The thickness of a film with (001) faces at which HfPdSi (Pnma) has a surface energy of 2.323 J/m² (tolerance 0.002 J/m²) is determined from a series of PBE calculations with Quantum ESPRESSO 7.5. Calculations are available only at 3.8, 7.6, 11.4 and 15.2 Å.

The first run, at 3.8 Å, gives 2.146 J/m². The value from the first run, taken at the outermost setting, was too low. This left one side of the range open, and 11.4 Å was tried next, with the result 2.323 J/m². This meets the target within the tolerance. No further runs were made.